The search described here concerns the share of Al replaced by In at which the volume per atom of Ti3AlN (Pm-3m) attains 14.271 Å³, allowing a deviation of 0.040 Å³. It relies on calculations with PBE, run in VASP 6.6.1. Only the settings 0, 25, 50, 75 and 100 % are accessible to calculation.

A first calculation is carried out at 100 % and returns 14.827 Å³. At the limit of the range the value obtained was higher than required. The search therefore moves inward to 75 %, for which the calculation gives 14.641 Å³. According to a linear estimate from the last two runs, the target lies at about 25 %. The calculation is carried out at 25 %, the nearest available setting, and produces 14.257 Å³. This value lies within the tolerance, and the search concludes.